### Tuning the volume per atom of Cr5Te8 (P-3m1) by pressure

For Cr5Te8 (P-3m1), at which pressure does the volume per atom come to 24.566 Å³ within 0.070 Å³? This is settled by PBE calculations in VASP 6.6.1. We can run at 0, 0.5, 1 and 2 GPa and at no other settings.

At 0 GPa the calculation returns 25.455 Å³.

Current result too high. Physically, pressure lowers the volume per atom. That points towards 0.5 GPa, which returns 25.112 Å³.

A straight line through the last two runs reaches the target at about 1.30 GPa. The nearest setting available is 1 GPa, which gives 24.524 Å³.

Inside the tolerance, so no further runs are needed. Three runs in all.